# Tuning the volume per atom of TiSi (Pnma) by strain along [010] under uniaxial stress

This entry tracks a search for the strain along [010] under uniaxial stress that brings the volume per atom of TiSi (Pnma) to 14.86 Å³, within 0.01 Å³, using PET-OMat-S calculations in UPET. Calculations are available only at the following settings: -1.6, -0.8, 0, +0.8 and +1.6 %.

The first run, at -0.8 %, gives 14.90 Å³. The value so far is too high. Since stretching a crystal usually gives it more volume, the next setting to try is -1.6 %, which gives 14.86 Å³. That is close enough to the target of 14.86 Å³, and the search ends.